# Which of the crystals that contain silicon meets the effective electron mass requirement

We look for a crystal with an effective electron mass of 0.416 mₑ, within 0.040 mₑ, among 13 crystals that contain silicon. Candidates are calculated one at a time with PBEsol, using SIESTA.

For each candidate, the band gap has been calculated before. These values are collected in the table below.

```
candidate      structure  band gap (eV)
TiSi3O8             P2/m            1.1
SiGeO4              P6_3            4.2
HfPtSi      half-Heusler            1.3
HfSiGeSnO8           P-1            1.7
Hf3Si3N8             P-6            2.2
Cd2SiSnO6             R3            1.6
CdAg2SiSe4           I-4            0.8
SiGe3O8               C2            3.8
Si5Sn3             P-43m            0.5
Si2GeSnO8             P2            2.7
Si2Ge3PbN8            C2            1.3
SiGePbN4      I2_12_12_1            0.5
K2CaSiO4           I-42m            3.4
```

In earlier results for crystals that contain silicon, the band gap and the effective electron mass mostly rise together, so that a larger band gap tends to mean a larger effective electron mass. The candidates are picked with this in mind.

Starting with SiGeO4, the calculated effective electron mass is 1.242 mₑ.

That is too high. A candidate with a smaller band gap is needed, so Cd2SiSnO6 (1.6 eV) comes next and gives 0.205 mₑ.

From the last two results, a straight line reaches the target at a band gap of roughly 2.1 eV. The remaining candidate closest to this is Hf3Si3N8, at 2.2 eV, and it gives 0.438 mₑ.

With this result, the search for a crystal near 0.416 mₑ is complete.